For TiWN2 (P-6m2), which biaxial strain in the (0001) plane gives a mean nearest-neighbour distance of 2.1427 Å, within 0.0010 Å? I find out by running PBEsol calculations in GPAW. Runs are available at -1, 0, +1 and +2 % and at no other setting.

My first run, at 0 %, gives 2.1274 Å. With the value too low, I look at what we know: stretching a crystal usually moves its atoms apart. This points me to +1 %, and that run gives 2.1352 Å. I fit a straight line to the last two runs and read off about +2.0 %. The run at +2 %, the nearest available setting, gives 2.1432 Å. This meets the target of 2.1427 Å within the tolerance, and the search stops.